Calculations with PBE in VASP 6.6.1 are used, one candidate at a time, to find which of 11 crystals of three elements has an electronic permittivity of 5.510 to within 0.300. The crystal structures had been relaxed beforehand with PBEsol. The table below lists the band gap of each candidate, taken from earlier calculations.

| candidate | band gap (eV) |
|---|---|
| Na4Br3Cl (Pm-3m) | 4.406 |
| Sr2CaF6 (Immm) | 7.079 |
| TaCu3Te4 (P-43m) | 1.056 |
| Li2SnN2 (P-3m1) | 2.096 |
| Sc2AlN3 (P-3m1) | 0.361 |
| Na2PdH4 (I4/mmm) | 2.241 |
| Hf3Si3N8 (P-6) | 2.338 |
| Ca2NCl (R-3m) | 2.319 |
| PbClF (P4/nmm) | 3.487 |
| NaLiCl2 (P4/mmm) | 5.650 |
| K2PdC2 (P-3m1) | 1.395 |

Within crystals of three elements, earlier results show that the electronic permittivity is mostly lower where the band gap is larger. This tendency guides the selection.

1. Starting with Sc2AlN3, the calculation gives 9.284.
2. To bring the value down, the next candidate is PbClF, whose band gap is larger at 3.487 eV. The result is 4.596.
3. The last two results, joined by a straight line, point to a band gap of about 2.878 eV. With 2.338 eV, Hf3Si3N8 comes closest of the remaining candidates. Its result is 5.479.

This meets the target: Hf3Si3N8 gives 5.479, reached after three runs.